Which of 8 films with (110) faces has an electron affinity of 2.52 eV, within 0.08 eV? We calculate the electron affinity one candidate at a time with PBE in the unnamed code.

Below is the band gap of each candidate, as found in earlier calculations.

| candidate | crystal structure | film | band gap (eV) |
|---|---|---|---|
| Ga2SbAs(110) | – | 9 Å, As at the surface | 0.60 |
| Sc3InN4(110) | P4/mmm | 11.4 Å | 0.91 |
| InSb(110) | zinc blende | 7.0 Å | 0.33 |
| CaO(110) | rock salt | 3.4 Å | 2.32 |
| Sb4Te3Se3(110) | C2/m | 3.5 Å | 0.15 |
| MgO(110) | rock salt | 11.9 Å | 2.09 |
| In3As2P(110) | – | 13 Å, P at the surface | 0.49 |
| NaLuSeS(110) | I4_1md | 11.9 Å | 2.20 |

Among films with (110) faces, a larger band gap has mostly gone with a smaller electron affinity in earlier results. We use that to guide the choice.

Our first calculation is for Ga2SbAs(110) and gives 3.94 eV. The result is too high, so the next band gap should be larger. MgO(110) has 2.09 eV. It gives 2.57 eV. This is the crystal we were looking for, so the search stops here.